Calculations at the PBEsol+D3(BJ) level in SIESTA 5.4.2 are used here to find at which strain along [0001] under uniaxial stress the band gap of Cd4HgS5 (P3m1) equals 0.688 eV, within 0.006 eV. The crystal structures used here had been relaxed beforehand with PBEsol. Runs are possible only at the following settings: -1.6, -0.8, 0, +0.8 and +1.6 %.

Starting at 0 %, the calculation gives 0.729 eV.

That is too high, and one run does not show which way to go, so a second run follows at -1.6 %. It gives 0.768 eV.

From the last two runs, a straight line puts the target at about +1.68 %. Closest to that is +1.6 %, with a result of 0.677 eV.

With the target between the values at 0 % and +1.6 %, a run at +0.8 % follows, giving 0.705 eV.

No available setting gives a result within the tolerance. The target 0.688 eV falls between the results for +0.8 % and +1.6 %, two neighbours, and +1.6 % comes closest at 0.677 eV. Interpolating in a straight line gives about +1.29 %.